# Finding a crystal with a set effective hole mass among crystals that contain magnesium

Goal: find among 14 crystals that contain magnesium a crystal whose effective hole mass is 0.604 mₑ, within 0.100 mₑ. Each candidate was calculated separately with PBEsol in GPAW. All calculations started from structures that had been relaxed with r2SCAN.

The table below lists the minimum direct gap of each candidate, taken from earlier calculations.

| candidate | minimum direct gap (eV) |
|---|---|
| Mg3ZnSi2Sn2O12 (P1) | 2.4 |
| MgCdSn2P4 (I-4) | 0.8 |
| MgZnHgTe3 (Cm) | 0.7 |
| Y2Mg3Bi4 (P-43m) | 1.3 |
| Mg2Cd2Te2SeS (Pmm2) | 1.0 |
| Mg2Zn3O5 (Imm2) | 1.4 |
| MgCd3Te2Se2 (P3m1) | 0.4 |
| Mg5Zn3Se4S4 (Cm) | 1.8 |
| MgPb4Se2S3 (Cm) | 1.0 |
| Mg3ZnSe4 (P-43m) | 2.0 |
| CaMg2CdS4 (Cm) | 2.4 |
| Y2Mg3As4 (P-43m) | 1.6 |
| CaMg2CdO4 (Cm) | 1.9 |
| Mg2GeSn2O8 (C2/m) | 1.7 |

For crystals that contain magnesium, earlier results indicated that the effective hole mass is mostly larger where the minimum direct gap is larger. The choice was guided by this.

For CaMg2CdO4, the first candidate, the result was 2.458 mₑ. Too high. The next candidate, Y2Mg3Bi4, had a smaller minimum direct gap of 1.3 eV and came out at 0.313 mₑ. Joining the last two results by a straight line gave a minimum direct gap of about 1.4 eV. We took Mg2Zn3O5, the nearest remaining candidate at 1.4 eV, and got 1.218 mₑ. The search was closed after three runs without finding a suitable crystal. To reach 0.604 mₑ, the minimum direct gap would have had to lie between 1.3 eV and 1.4 eV, going by the rule and the results obtained. The untried candidates all fell outside this range. The closest value recorded was 0.313 mₑ, for Y2Mg3Bi4.